The goal is a minimum direct gap of 0.82 eV, within 0.04 eV, found among 10 crystals of space group Pm that contain nitrogen. The minimum direct gap of each candidate is calculated in turn with LDA in CP2K. Earlier calculations give the volume per atom for each candidate:

```
candidate	volume per atom (Å³)
Sc2GaBN4	10.1
Sc2GaAsN4	12.8
YMgGaSnN4	13.9
MgGaInSnN4	13.4
ScIn3N4	14.9
Ga3InN4	12.2
GaAlN2	10.7
Y2GaInN4	15.2
Sc2GaInN4	13.4
Al2GaAsN4	11.2
```

We can use a trend seen before in crystals of space group Pm that contain nitrogen: a larger volume per atom mostly comes with a smaller minimum direct gap. It points to the next candidate. The first candidate is GaAlN2. Its minimum direct gap comes out at 3.12 eV. The result is too high. We move to Y2GaInN4, whose volume per atom is larger at 15.2 Å³, and get 0.83 eV. That fits the target of 0.82 eV. The crystal is found after two runs.